# Tuning the density of MnB2 (P6/mmm) by pressure

We want to find the pressure at which MnB2 (P6/mmm) has a density of 5.79 g/cm³, within 0.02 g/cm³. The runs are done with PBEsol, using GPAW. The calculations are limited to a fixed set of settings, namely 0, 5, 10, 15 and 20 GPa, and no values in between are available.

Starting at 0 GPa, we find 5.68 g/cm³.

The value so far is too low. Since pressure raises the density, the next setting should lie on the side this indicates, and so we take 5 GPa, which gives 5.79 g/cm³.

That lies within the tolerance of the target, so the search ends here.